Search over strain along [001] under uniaxial stress for a wanted transverse strain of TiNb2WO8 (Pm)

Using VASP with PBEsol, the search determines the strain along [001] under uniaxial stress at which the transverse strain of TiNb2WO8 (Pm) equals 0.409 %, within a tolerance of 0.040 %. The available settings are -1, -0.5, +0.5 and +1 %, and runs at any other setting are not possible.

The initial run is made at +1 % and returns −0.416 %. It is known that a crystal that is stretched in one direction usually shrinks across it. With the value so far too low, the workflow continues on the side this indicates and calculates −0.5 %, which yields 0.206 %. From the last two points, a linear estimate places the target at roughly −0.99 %. The run at −1 %, the closest setting on offer, returns 0.409 %. With this, the target of 0.409 % is met within the tolerance, and no further runs are needed.

The table below lists every run described above, in the order in which it was made.

```
strain (%)  transverse strain (%)
1                          −0.416
−0.5                        0.206
−1                          0.409
```